We look for the biaxial strain in the (10-10) plane that brings the maximum zone-centre phonon frequency without LO shift of Cd (hcp) to 102.4 cm⁻¹, to within 2.0 cm⁻¹, with PBEsol calculations run in VASP 6.6.1. You can run the calculation at -4.5, -3, -1.5 and 0 %, but at no other setting.

The run at 0 % comes first and returns 96.8 cm⁻¹. The first run used an end setting of the range and its result was too low, so only settings on one side remain. The next is −1.5 %, which gives 103.3 cm⁻¹. That meets the target 102.4 cm⁻¹ within the tolerance. Search complete after two runs. Between the runs, interpolation gives about −1.29 % for a value of exactly 102.4 cm⁻¹.